### Search among crystals of space group Fd-3m for a target elastic constant C11

The elastic constant C11 of 9 crystals of space group Fd-3m is calculated one by one with PET-MAD-S 1.6+D3(BJ) in UPET until one comes to 384.92 GPa within 8.00 GPa. For each candidate, the mean nearest-neighbour distance is known from earlier calculations:

<table>
<tr><th>candidate</th><th>mean nearest-neighbour distance (Å)</th></tr>
<tr><td>Si3N4</td><td>1.80</td></tr>
<tr><td>AgNbO3</td><td>2.10</td></tr>
<tr><td>VAgO3</td><td>1.98</td></tr>
<tr><td>Sn3N4</td><td>2.11</td></tr>
<tr><td>TaAgO3</td><td>2.10</td></tr>
<tr><td>Ge3N4</td><td>1.91</td></tr>
<tr><td>Zr3N4</td><td>2.12</td></tr>
<tr><td>AgPO3</td><td>1.85</td></tr>
<tr><td>AgSbO3</td><td>2.09</td></tr>
</table>

Earlier results for crystals of space group Fd-3m show that those with a larger mean nearest-neighbour distance mostly have a lower elastic constant C11. This trend guides the choice of candidates, and it applies only to crystals of space group Fd-3m.

TaAgO3 comes first and gives 198.22 GPa. The next candidate, Ge3N4, has a smaller mean nearest-neighbour distance of 1.91 Å and gives 390.50 GPa. This crystal is the one that was looked for. No further candidates are checked.